## Finding the strain along [1-100] under uniaxial stress that gives BaTiS3 (P6_3/mmc) a chosen uniaxial stress

The uniaxial stress of BaTiS3 (P6_3/mmc) depends on the strain along [1-100] under uniaxial stress. We look for the strain along [1-100] under uniaxial stress that gives 0.49 GPa, within 0.06 GPa. For this we run PBE calculations in CP2K 2026.2. The calculations can be done only at -1, -0.5, +0.5 and +1 %.

The first setting tried is +0.5 %. It yields 0.32 GPa.

Our value is too low. It is known that more stretching needs more tensile stress. This points to +1 % as the next setting. With +1 %, the value is 0.63 GPa.

Here the target of 0.49 GPa lies between two neighbouring settings, +0.5 % and +1 %. Neither of their results is within the tolerance. Of the two, +1 % comes closest, at 0.63 GPa. Interpolating linearly, the target would be met at about +0.77 %.